Search over biaxial strain in the (11-20) plane for a chosen minimum optical phonon frequency of Al2O3 (R-3c)

Target: a minimum optical phonon frequency of 286.08 cm⁻¹ for Al2O3 (R-3c), within 2.00 cm⁻¹. Calculations with PBEsol in the unnamed code search over biaxial strain in the (11-20) plane. Available settings for runs: -0.75, 0, +0.75 and +1.5 %, and none in between.

At +0.75 %, the result is 290.02 cm⁻¹. That is too high, and one run does not show which way to go. A second run at −0.75 % gives 303.79 cm⁻¹.

A linear estimate from the last two runs puts the target near +1.18 %. The closest setting, +1.5 %, yields 281.50 cm⁻¹. The search ends without a match. The target of 286.08 cm⁻¹ falls between the results for +0.75 % and +1.5 %, both outside tolerance. +0.75 % comes closest with 290.02 cm⁻¹, and linear interpolation puts the target at about +1.10 %.